Target: a density of 12.192 g/cm³ (tolerance 0.008 g/cm³) for Hf4BC3 (Pm-3m), adjusted through the strain along [111] under uniaxial stress. Method: r2SCAN, VASP 6.6.1. The computed settings are restricted to 0, +0.8, +1.6 and +2.4 %.

The initial calculation at 0 % yields 12.360 g/cm³.

The value obtained so far is too high, and stretching a crystal usually lowers its density. The search therefore moved to +0.8 %, where the result is 12.305 g/cm³.

A linear estimate based on the last two runs gives about +2.44 %. Of the available settings, +2.4 % is closest. It yields 12.194 g/cm³.

This value lies within the tolerance of the target, and the search stops here.

All runs are summarized in the table below, in the sequence in which they were carried out.

```json
[
  {"strain (%)": 0, "density (g/cm³)": 12.360},
  {"strain (%)": 0.8, "density (g/cm³)": 12.305},
  {"strain (%)": 2.4, "density (g/cm³)": 12.194}
]
```